We seek the share of Sr replaced by Ba at which SrNbO3 (cubic perovskite) has a density of 6.5 g/cm³. A deviation of 0.1 g/cm³ is accepted. The density is calculated with MACE-MPA-0, using MACE 0.3.16. Only the settings 0, 33.3, 66.7 and 100 % can be computed. Values between them are not available.

At 33.3 %, the starting point, the value is 5.9 g/cm³. The value is below the target. The direction to move is not yet known, so we try 0 %. The result is 5.6 g/cm³. A straight line through the two latest results suggests about 100 %. Since 100 % is the nearest setting, we run there. It gives 6.5 g/cm³. The target of 6.5 g/cm³ is thus met. The search required three runs.

All runs are collected in the following table. They appear in the order of calculation.

| share replaced (%) | density (g/cm³) |
|---|---|
| 33.3 | 5.9 |
| 0 | 5.6 |
| 100 | 6.5 |